Task: find which of 9 crystals that contain sulfur has a Debye temperature of 229.48 K, within 4.00 K. The Debye temperature is calculated for one candidate at a time, with PET-MAD-S 1.6 in UPET 0.3.1. The table lists the volume per atom for each candidate, from earlier calculations.

| candidate | structure | volume per atom (Å³) |
|---|---|---|
| BeAg2SnS4 | I-42m | 21.2 |
| CaAl4PbS8 | P422 | 22.7 |
| Li4GeCS6 | Cm | 20.0 |
| Cd6TeSeS4 | Cm | 22.0 |
| MgZn2CdSe2S2 | Cmm2 | 23.3 |
| CuAg3Sb4S8 | Pm | 23.2 |
| Al4Cu4Se7S | Imm2 | 21.1 |
| Al2Cu2TeS3 | C2 | 20.3 |
| Zn2Cd2TeSe2S | P3m1 | 26.2 |

Guide for the choice: among crystals that contain sulfur, a larger volume per atom has mostly come with a lower Debye temperature in earlier results. CaAl4PbS8 is calculated first and gives 326.14 K. Above target. Next candidate: Zn2Cd2TeSe2S, whose volume per atom is larger at 26.2 Å³. Result: 217.47 K. Too low. We choose MgZn2CdSe2S2, with a smaller volume per atom of 23.3 Å³. It gives 271.91 K. The search ends here without a match. The expected volume per atom lies between 23.3 Å³ and 26.2 Å³. This follows from the data collected and the rule used to pick candidates. The untried candidates all lie outside this range. Zn2Cd2TeSe2S came closest, with 217.47 K.